Finding the pressure at which Mg2Si (antifluorite) has the required minimum optical phonon frequency

This section looks for the pressure at which the minimum optical phonon frequency of Mg2Si (antifluorite) is 293.61 cm⁻¹, within 2.00 cm⁻¹. All runs use PBEsol in Quantum ESPRESSO. Calculations can be carried out only at the following settings: 0, 2, 4 and 6 GPa.

The first run, at 0 GPa, gives 260.51 cm⁻¹.

Because the opening run used the extreme setting and fell short of the target, the remaining options all lie on one side of it. Next in line is 2 GPa, with a result of 272.29 cm⁻¹.

The last two runs, joined by a straight line, put the target near 5.6 GPa. 6 GPa is the closest available setting and gives 292.56 cm⁻¹.

The search is complete, since this value is within the tolerance.